Target: a band gap of 3.44 eV ± 0.20 eV, sought among 11 crystals of space group R-3. Each candidate is a separate PBEsol calculation in CP2K 2026.2. Structures were taken as relaxed with PBE prior to the calculations reported here. Known values of mean atomic mass for all candidates:

```
candidate,mean atomic mass (u)
MgGeO3,29.0
La2HfPbO6,76.0
La2ScTiO6,46.7
KNbO3,36.0
NaNbO3,32.8
Cr2S3,40.0
CdCoO3,43.9
MgSnO3,38.2
NbRu3O8,43.7
Al3GaO6,24.7
Li8TiO6,13.3
```

Earlier results for crystals of space group R-3 show that those with a higher mean atomic mass mostly have a smaller band gap, and this guided the choice of candidates. The first candidate is CdCoO3, with a band gap of 0.00 eV. Too low. Moving to a lower mean atomic mass, the search takes Li8TiO6, at 13.3 u, which returns 3.34 eV. That matches 3.44 eV closely enough, so the search stops after two runs.